Among 13 crystals of four elements, the aim is to find one with a formation energy of -0.4215 eV/atom, within 0.0600 eV/atom, calculating one candidate at a time with PBEsol in Quantum ESPRESSO. From earlier calculations, the mean nearest-neighbour distance is available for every candidate. These values appear in the table that follows.

| candidate | mean nearest-neighbour distance (Å) |
|---|---|
| KInSeO (Pmm2) | 2.3502 |
| Zr6InCoSb (P-62m) | 2.7890 |
| Y2ScInN4 (P4mm) | 2.2729 |
| KLaTi2O6 (Pmm2) | 2.0859 |
| V2W2CN3 (Pmm2) | 2.1056 |
| NaLiIn2Se4 (I-4) | 2.6151 |
| HfNb2CrC4 (R3m) | 2.1794 |
| ScCd2CuS4 (I-42m) | 2.3699 |
| Zr2HfNbN4 (P-6m2) | 2.2309 |
| LiGaPdF6 (P-31c) | 1.9462 |
| Mg3HgSeS3 (P3m1) | 2.4767 |
| Sc2AlInN4 (I4/mmm) | 2.1425 |
| Hf3Nb3CN5 (P2/m) | 2.1982 |

Within crystals of four elements, earlier results show that the formation energy is mostly higher where the mean nearest-neighbour distance is larger. This tendency guides the selection.

1. With ScCd2CuS4 as the first candidate, the result is -0.8862 eV/atom.
2. The result is too low, so the next candidate should have a larger mean nearest-neighbour distance: Mg3HgSeS3, at 2.4767 Å, which gives -1.0527 eV/atom.
3. The result for Mg3HgSeS3 moved away from the target, against the rule of thumb, so mean nearest-neighbour distance is not all that counts. The search continues. Since the value is too low, a crystal with a larger mean nearest-neighbour distance is chosen next. This is NaLiIn2Se4, with 2.6151 Å, and it gives -0.7894 eV/atom.
4. With the value too low, Zr6InCoSb follows, having a larger mean nearest-neighbour distance of 2.7890 Å. It gives -0.4515 eV/atom.

Here the tolerance is met, and this crystal is the one that was looked for.